Search for the biaxial strain in the (001) plane at which Cs2TiCu2Se4 (P4_2/mcm) reaches a given minimum direct gap

Task: find the biaxial strain in the (001) plane at which the minimum direct gap of Cs2TiCu2Se4 (P4_2/mcm) reaches 1.440 eV, within 0.007 eV. Each run calculates the minimum direct gap with PBEsol in VASP. Each run must use one of the following settings: -3, -2, -1 and 0 %.

A first run at 0 % yields 1.588 eV. The first run used an end of the available range and gave a value above the target. Only settings on one side remain, so -2 % is run next. It gives 1.500 eV. Drawing a straight line through the last two runs puts the target at about -3.4 %. The run at -3 %, nearest to it, gives 1.444 eV. The result lies within the tolerance of the target, and the search stops after three runs.